The aim is to find the strain along [11-20] under uniaxial stress that gives BaSrPt2As2 (P-3m1) a volume per atom of 24.274 Å³, to within 0.009 Å³. Runs with PBEsol in VASP 6.6.1 settle the question. Runs are available only at the following settings: -3, -2, -1 and 0 %.

A first run at 0 % yields 24.335 Å³. So far the result is too high. It is known that stretching a crystal usually gives it more volume, which points the search toward -1 %. That run gives 24.269 Å³. This is close enough to 24.274 Å³, so no further runs are needed.